Which share of Cs replaced by K gives CsAgO (I4/mmm) a density of 4.1 g/cm³, to within 0.1 g/cm³? Calculations with PBEsol in VASP 6.6.1 are used to find out. Consider only 0, 25, 50, 75 and 100 %, since runs at any other setting are not possible here.

A first calculation at 50 % gives 4.8 g/cm³. Since the value is too high and one run does not fix the direction, a second point is taken at 25 %. It gives 5.1 g/cm³. The last step went the wrong way. The next run is therefore at 100 %, on the other side, and gives 4.2 g/cm³. The value 4.2 g/cm³ at 100 % satisfies the condition. The search ends after three runs.

All runs are tabulated below in the order performed.

| share replaced (%) | density (g/cm³) |
|---|---|
| 50 | 4.8 |
| 25 | 5.1 |
| 100 | 4.2 |